To find the biaxial strain in the (001) plane at which RbLiTa2O6 (Amm2) had a minimum direct gap of 4.505 eV, within 0.020 eV, a series of mBJ calculations was run in VASP. The structures used here had previously been relaxed with PBE. Only the settings -3, -2, -1 and 0 % were available for the runs.

The search began at 0 %, which gave 4.100 eV. Since the first run was at the limit of the range and gave too low a value, every remaining candidate lay on one side of it. The following run used -2 % and returned 4.349 eV.

A straight line through the last two runs reached the target at about -3.3 %. The nearest available setting was -3 %, which gave 4.502 eV. The result lay within the tolerance of the target, so the search for 4.505 eV was complete after three runs.

All runs described above are listed below in the order in which they were carried out.

```
strain (%)  minimum direct gap (eV)
0                             4.100
-2                            4.349
-3                            4.502
```